We have 11 crystals that contain beryllium. We want one with a volume per atom of 19.74 Å³, give or take 0.70 Å³. Each candidate is calculated in turn with PBE+D3(BJ) in GPAW. For each candidate, the mean atomic mass is already known:

```
candidate     structure  mean atomic mass (u)
Be2PI               R3m                 43.97
BeBr2              Ibam                 56.27
Be2C       antifluorite                 10.01
BeCuCl4           P-4m2                 35.73
ZnBeSe2            P3m1                 58.08
ZnBeS2             P3m1                 34.63
BeI2               Ibam                 87.60
BeHg2SeS2         I-4m2                 92.21
ZnBeO2             P3m1                 26.60
ZnBeTeSe           P3m1                 70.24
LiBeP            P4/nmm                 15.64
```

Among crystals that contain beryllium, a higher mean atomic mass mostly goes with a larger volume per atom. Earlier results show this. It guides which candidate to try next. We calculate ZnBeTeSe first. Its volume per atom is 22.13 Å³. The last result is too high. So the next candidate has a lower mean atomic mass: BeBr2, at 56.27 u. It gives 26.52 Å³. BeBr2 did not behave as the rule of thumb predicts. Its result is further from the target. The mean atomic mass is only part of the picture. We are above the target. We pick a crystal with a lower mean atomic mass. That is ZnBeS2, with 34.63 u, and it gives 16.70 Å³. Drawing a straight line through the last two results gives about 41.33 u for the mean atomic mass. Of those left, Be2PI (43.97 u) is nearest: 19.82 Å³. This is the crystal we wanted. No further candidates are needed.